## Finding the biaxial strain in the (001) plane that gives ZnS (zinc blende) a chosen mean nearest-neighbour distance

At what biaxial strain in the (001) plane does the mean nearest-neighbour distance of ZnS (zinc blende) come to 2.370 Å, within 0.001 Å? I answered this with PBE calculations in CP2K. The calculations were limited to the settings -1.5, 0, +1.5 and +3 %. Any answer therefore refers to one of these values rather than to a point in between.

A first run was made at 0 %, and the result is 2.360 Å. It is known that stretching a crystal usually moves its atoms apart. As the result up to this point was too low, this pointed towards +3 %, which gave 2.380 Å. The last two runs, joined by a straight line, point to about +1.5 %. At +1.5 %, the closest setting to that, the value is 2.370 Å. As this falls within the tolerance, no further runs were needed.